## Finding the biaxial strain in its plane that gives Ge2SeS (single layer) its desired band gap

At which biaxial strain in its plane does the band gap of Ge2SeS (single layer) reach 1.024 eV, within 0.030 eV? Calculations with PBEsol in GPAW 26.7.0 are used to answer this question. Within this study, a crystal can be computed at -2, -1, 0, +1 and +2 % only.

At −1 %, the starting point, the calculation returns 0.850 eV.

The value falls short of the target. Since one point alone gives no direction, a further run follows at +1 %, yielding 1.114 eV.

A straight line through the last two runs reaches the target at about +0.3 %. The nearest available setting is 0 %, which gives 1.017 eV.

That is close enough to the target of 1.024 eV, so the search stops after three runs.